Goal: find the biaxial strain in the plane normal to [001] at which the volume per atom of TiSi2 (Fddd) reaches 14.17 Å³, within 0.09 Å³. We run r2SCAN calculations in the unnamed code. The setup allows runs at -4.81, -0.52, 0, +0.9, +2.23, +3.24, +3.56 and +4.91 % and at no other settings.

Starting point +3.56 %. Result: 14.85 Å³. The value so far is too high. Since stretching a crystal usually gives it more volume, the next run moves to +0.9 %, which gives 14.19 Å³. The value is close enough to 14.17 Å³, so the search closes after two runs.